### On the strain along [001] under uniaxial stress required for a given volume per atom of HfO2 (P4_2/nmc)

For HfO2 (P4_2/nmc), the strain along [001] under uniaxial stress is sought at which the volume per atom comes to 10.573 Å³, within 0.020 Å³. Each run is a calculation with PBEsol in CP2K. The set of settings at which calculations were possible is limited to -1.5, 0, +1.5 and +3 %.

Calculated at 0 %, the value is 10.701 Å³. The value obtained so far is too high. Since stretching a crystal usually gives it more volume, the next run uses -1.5 %, which gives 10.565 Å³. This lies within the tolerance around the target of 10.573 Å³, and the search ends after two runs. The runs, when interpolated, suggest that the value would equal 10.573 Å³ exactly at about -1.41 %.